This search aims to find the pressure at which NaYS2 (R-3m) attains a volume per atom of 21.231 Å³, to within 0.040 Å³, using PBEsol calculations in Quantum ESPRESSO. Because the runs could be performed only at 0, 0.5, 1 and 2 GPa, the search for the wanted value is restricted to these settings.

A first calculation at 0.5 GPa gives 21.865 Å³. The value so far was too high. Because pressure lowers the volume per atom, the next run used 1 GPa, which gave 21.651 Å³.

A linear estimate from the last two runs points to about 1.98 GPa, so we run at 2 GPa, the closest available setting, and obtain 21.255 Å³. That is close enough to the target of 21.231 Å³, and the search is complete after three runs.